Searching films with (001) faces that contain magnesium for a crystal with a given work function

Target: a work function of 3.515 eV, within 0.050 eV, among 11 films with (001) faces that contain magnesium. Each candidate is calculated with PBE in GPAW, one after the other. Values of the mean nearest-neighbour distance, known from earlier calculations, are available for every candidate:

```
candidate      crystal structure                     film  mean nearest-neighbour distance (Å)
MgIn2(001)                     –  12 Å, Mg at the surface                               3.1000
MgZnCuO3(001)                  –   9 Å, Cu at the surface                               2.0713
SrMgFeO4(001)                  –  12 Å, Mg at the surface                               2.0219
Mg(001)                      fcc                   11.3 Å                               3.1499
MgCuAs(001)               P4/nmm                   19.0 Å                               2.6273
MgAl2Cu(001)                Cmcm                   14.2 Å                               2.5583
MgZnCd(001)                    –  10 Å, Cd at the surface                               2.9164
MgZnAg(001)                    –  10 Å, Ag at the surface                               2.8325
MgZnIn(001)                    –  10 Å, In at the surface                               2.8709
Mg2Zn(001)                     –  10 Å, Mg at the surface                               2.9282
MgZn(001)                   C2/m                    9.2 Å                               2.7583
```

Among films with (001) faces that contain magnesium, a larger mean nearest-neighbour distance mostly goes with a smaller work function, according to earlier results. This guides the choice of candidates.

For MgZnCd(001), the first candidate, the result is 4.102 eV.

Since the value is above the target, a crystal with a larger mean nearest-neighbour distance is chosen next. This is Mg(001), at 3.1499 Å, and it gives 3.501 eV.

This crystal is the one that was looked for, and the search ends after two runs.